Objective: the biaxial strain in the (100) plane at which CsTlP2S6 (Imm2) has an in-plane stress of -0.369 GPa, to within 0.070 GPa. Method: PET-OMAD-S as implemented in UPET 0.3.1. Calculations are available only at the following settings: -2.4, -1.2, +1.2 and +2.4 %.

An initial run at +2.4 % gives 0.544 GPa. The result so far is too high. Given that more stretching needs more tensile stress, -1.2 % is chosen next and yields -0.381 GPa. The target of -0.369 GPa is thus reached within tolerance after two runs. An interpolated value of about -1.15 % corresponds to exactly -0.369 GPa.